Finding the pressure that gives Zr2HfTaSi4 (Pmmm) a target lattice parameter b

This workflow looks for the pressure that brings the lattice parameter b of Zr2HfTaSi4 (Pmmm) to 4.737 Å, with a tolerance of 0.005 Å. The calculations use PBE in CP2K 2026.2. Calculations are possible at 0, 1.5, 3 and 4.5 GPa. Settings in between these values are not covered.

A first run is made at 0 GPa. It gives 4.806 Å. So far the value is too high. It is known that pressure usually shortens the lattice parameters, and this points to 1.5 GPa as the next setting. The run there returns 4.772 Å. A linear estimate from the last two results places the target near 3.0 GPa. The next run is therefore at 3 GPa, the closest setting available, and it gives 4.739 Å. With this result inside the tolerance, the workflow stops, having used three runs in total.

All of the runs from the steps above are collected here in the order they were carried out.

| pressure (GPa) | b (Å) |
|---|---|
| 0 | 4.806 |
| 1.5 | 4.772 |
| 3 | 4.739 |